The task is to find, among 11 films with (110) faces, one with a minimum direct gap of 1.386 eV, to within 0.100 eV. Each candidate needs its own PBE calculation in VASP 6.6.1. The table below lists the mean nearest-neighbour distance of each candidate, taken from earlier calculations.

```
candidate	crystal structure	film	mean nearest-neighbour distance (Å)
Y2Si2SO6(110)	–	11 Å, S at the surface	1.775
Cd3Se2S(110)	Cmc2_1	12.7 Å	2.583
Ga2InP3(110)	Cmc2_1	3.9 Å	2.346
Ba2CaMoO6(110)	Fm-3m	9.0 Å	2.130
ZnSe(110)	zinc blende	8.1 Å	2.430
ZrSnSe4(110)	Imma	8.2 Å	2.603
CsKTe3(110)	Cmc2_1	6.9 Å	3.149
LiAgF2(110)	I-42d	9.2 Å	1.933
MgCO3(110)	Pnma	7.0 Å	1.433
AlN(110)	zinc blende	10.9 Å	1.864
CdSe(110)	–	13 Å, Se at the surface	2.644
```

Among films with (110) faces, those with a larger mean nearest-neighbour distance mostly have a smaller minimum direct gap in earlier results, and this guides our choice.

For Ga2InP3(110), the first candidate, you obtain 2.314 eV. Since the value exceeds the target, CdSe(110) comes next, with a larger mean nearest-neighbour distance of 2.644 Å. It gives 1.111 eV. The last two points suggest, on a straight line, a mean nearest-neighbour distance of roughly 2.576 Å. Among the remaining crystals Cd3Se2S(110) is closest, at 2.583 Å. Its result is 1.343 eV. That matches the target of 1.386 eV, and the search ends after three runs.